Among 8 films with (100) faces, a crystal with a minimum direct gap of 1.5 eV ± 0.1 eV is sought. Candidates are calculated one by one with r2SCAN in the unnamed plane-wave code.

Earlier calculations give the following values of the mean nearest-neighbour distance for the candidates.

| candidate | crystal structure | film | mean nearest-neighbour distance (Å) |
|---|---|---|---|
| KLaHf2O6(100) | I-42m | 11.4 Å | 2.13 |
| ZrHfO4(100) | P2_1 | 15.3 Å | 2.05 |
| Sc2O3(100) | C2/m | 16.9 Å | 2.04 |
| CuSbS2(100) | Pnma | 9.0 Å | 2.34 |
| SiGeO4(100) | P2_1 | 4.3 Å | 1.64 |
| Ag2HgSiTe4(100) | I-42m | 6.3 Å | 2.57 |
| Ba2MgAs2(100) | Cmc2_1 | 6.8 Å | 2.85 |
| LaAgSO(100) | P4/nmm | 12.3 Å | 2.45 |

Trend for films with (100) faces from earlier results: larger mean nearest-neighbour distance, mostly smaller minimum direct gap. The search follows this trend. ZrHfO4(100) is taken first. Result: 4.0 eV. The result is too high. Ag2HgSiTe4(100), with a larger mean nearest-neighbour distance of 2.57 Å, follows and gives 1.3 eV. From the last two results, a linear estimate places the target at a mean nearest-neighbour distance of about 2.53 Å. The candidate nearest to this is LaAgSO(100), with a mean nearest-neighbour distance of 2.45 Å. It gives 1.5 eV. This crystal satisfies the tolerance for the target value 1.5 eV, which ends the search after three runs.